**Transverse speed of sound among crystals that contain germanium**

Among 11 crystals that contain germanium, a crystal with a transverse speed of sound within 0.08 km/s of 3.21 km/s is sought. Each candidate is calculated in turn with MACE-MPA-0+D3(BJ), using MACE 0.3.16. Earlier calculations give the volume per atom for every candidate, as shown in the following table.

| candidate | structure | volume per atom (Å³) |
|---|---|---|
| SiGe2SnO8 | Pmmm | 9.85 |
| Zn4Si3GeAs8 | P-4 | 21.78 |
| SiGeSn2O8 | Cmmm | 10.48 |
| MgZnSiGeO6 | Cc | 11.21 |
| In2GeSnO7 | Cm | 14.00 |
| ScNbSiGeO8 | I-4m2 | 11.11 |
| Ca2SiGeN4 | I-4 | 12.48 |
| HfGeO4 | P2_1/m | 11.23 |
| Hf2GeSnO8 | Pm | 11.22 |
| HfGe2SnO8 | Cmm2 | 10.94 |
| TiGeN2O | Cc | 15.14 |

The choice is guided by earlier results for crystals that contain germanium, in which a larger volume per atom mostly coincides with a lower transverse speed of sound.

The search begins with Hf2GeSnO8. Its transverse speed of sound is 2.32 km/s. This is too low, so a crystal with a smaller volume per atom is next: SiGeSn2O8, with a volume per atom of 10.48 Å³. It gives 4.41 km/s. A linear estimate from the last two results places the target near a volume per atom of 10.90 Å³. The closest remaining candidate is HfGe2SnO8, at 10.94 Å³, with 3.77 km/s. This is too high, so a crystal with a larger volume per atom is next: MgZnSiGeO6, with a volume per atom of 11.21 Å³. It gives 3.23 km/s. The target of 3.21 km/s is met by MgZnSiGeO6, with 3.23 km/s. The search took four runs.